Reaching a target volume per atom in Ce2NiSi3 (P-6m2) by varying the strain along [11-20] under uniaxial stress

The task is to find the strain along [11-20] under uniaxial stress that brings the volume per atom of Ce2NiSi3 (P-6m2) to 19.316 Å³, within 0.010 Å³. Each run is a SevenNet-l3i5 calculation in SevenNet. Runs are available only at -1.5, 0, +1.5 and +3 %.

We begin at +3 %. The result is 19.395 Å³.

At this point the value is too high. A known fact helps here: stretching a crystal usually gives it more volume. It points the search toward +1.5 %. The value for +1.5 % is 19.314 Å³.

The result is close enough to 19.316 Å³. The search is complete after two runs.

To hit exactly 19.316 Å³, interpolation suggests a setting of about +1.54 %.